**Locating a target mean nearest-neighbour distance among crystals of space group P4/mmm that contain oxygen**

Among 8 crystals of space group P4/mmm that contain oxygen, one with a mean nearest-neighbour distance of 2.1078 Å to within 0.0100 Å is sought. Each candidate in turn is calculated with r2SCAN+rVV10 in the unnamed code. The mean atomic mass of each candidate is already known and is listed below.

| candidate | mean atomic mass (u) |
|---|---|
| SrHfAl2O6 | 41.6 |
| HgPb3O4 | 110.8 |
| BaHfAl2O6 | 46.6 |
| Ba2ZrMnO6 | 51.7 |
| Sr2ZrNbO6 | 45.5 |
| CaTi2PbO6 | 43.9 |
| Sr3ZnFe2O6 | 44.7 |
| BaHf2PbO6 | 79.8 |

For crystals of space group P4/mmm that contain oxygen, previous results indicate that the mean nearest-neighbour distance is mostly larger where the mean atomic mass is higher. The search uses this to select candidates. First, Sr3ZnFe2O6 is calculated. Its mean nearest-neighbour distance comes out as 2.1377 Å. To bring the value down, a crystal with a lower mean atomic mass is needed. SrHfAl2O6, with 41.6 u, gives 1.9700 Å. To raise the value, a crystal with a higher mean atomic mass is needed. CaTi2PbO6, with 43.9 u, gives 2.0890 Å. After three runs, the search closes without a crystal of the required kind. The rule applied throughout, together with the values obtained, points to a mean atomic mass between 43.9 u and 44.7 u, yet no remaining candidate lies in that range. Of the computed crystals, CaTi2PbO6 comes nearest, with 2.0890 Å.